**Which pressure yields the wanted volume per atom in Ba2SrZr2SnO9 (P3m1)**

At what pressure does the volume per atom of Ba2SrZr2SnO9 (P3m1) reach 13.323 Å³, within 0.050 Å³? Calculations with rigid-ion Morse in LAMMPS 22 Jul 2025 answer this. The choice of setting is limited to 0, 4, 8, 12 and 16 GPa.

A first calculation at 0 GPa gives 14.375 Å³.

The result is too high, and pressure lowers the volume per atom. So 4 GPa is the next setting. It yields 14.056 Å³.

A linear estimate from the last two points gives about 13.2 GPa. We run the closest available setting, 12 GPa, and get 13.529 Å³.

A straight line through the last two runs reaches the target near 15.1 GPa. The nearest available setting is 16 GPa, which gives 13.303 Å³.

That is within the tolerance, so no further run is needed. Total: four runs.